**Finding, among crystals that contain aluminium, a crystal that meets a required effective electron mass**

Which of 14 crystals that contain aluminium has an effective electron mass of 0.39 mₑ, within 0.02 mₑ? Calculations with LDA in GPAW answer this, one candidate at a time. The crystal structures used here had been relaxed beforehand with PBE.

As a starting point, the following table lists the band gap for each candidate, as known from earlier calculations.

| candidate | band gap (eV) |
|---|---|
| LuYAl2O6 (P-3m1) | 3.376 |
| Al4Sb2AsP (Cm) | 0.877 |
| CrAlCdS4 (Imma) | 0.713 |
| ScAlGa2O6 (Cm) | 2.628 |
| Al5GaAs5P (Pm) | 1.228 |
| YAl2InN4 (Pmm2) | 0.458 |
| Al4Ga2SbAs4P (C222) | 0.855 |
| Mg2Al3InS8 (R-3m) | 1.577 |
| Al4Sb3As (P-4m2) | 0.783 |
| AlGa5P6 (P3m1) | 1.245 |
| LaYAl2O6 (R32) | 4.460 |
| AlGaIn2O6 (Pm) | 1.417 |
| YAlO3 (R32) | 4.007 |
| Al4Sb2AsP (P1) | 0.726 |

For crystals that contain aluminium, earlier results suggest a simple guide: a larger band gap usually comes with a larger effective electron mass. The choice of candidates follows this rule.

Taking Al4Sb2AsP (Cm) as the first candidate, we obtain an effective electron mass of 0.36 mₑ. To raise the result, a crystal with a larger band gap is chosen, namely Al5GaAs5P at 1.228 eV, and it yields 0.32 mₑ. That Al5GaAs5P moves the result away from the target runs against the rule of thumb and indicates that more than the band gap is involved. The search continues from here. To raise the result, a crystal with a larger band gap is chosen, namely Mg2Al3InS8 at 1.577 eV, and it yields 0.33 mₑ. A linear estimate through the last two points gives a band gap of about 3.671 eV for the target. The remaining candidate closest to this is LuYAl2O6, with 3.376 eV, and the calculation gives 0.38 mₑ. The value lies within the tolerance, so this is the crystal the search was meant to find.